At which biaxial strain in the (0001) plane does the mean nearest-neighbour distance of GaIn3Se2S2 (P3m1) reach 2.589 Å, within 0.002 Å? We answer this with PET-MAD-S 1.6+D3(BJ) calculations in UPET 0.3.1. The settings you can choose from are 0, +1.5, +3 and +4.5 %, and nothing in between can be run.

Our first run is at +1.5 %. The result is 2.557 Å.

So far the value is too low. Since stretching a crystal usually moves its atoms apart, the next run uses +4.5 %, which gives 2.588 Å.

The result is within the tolerance, and the search is finished after two runs.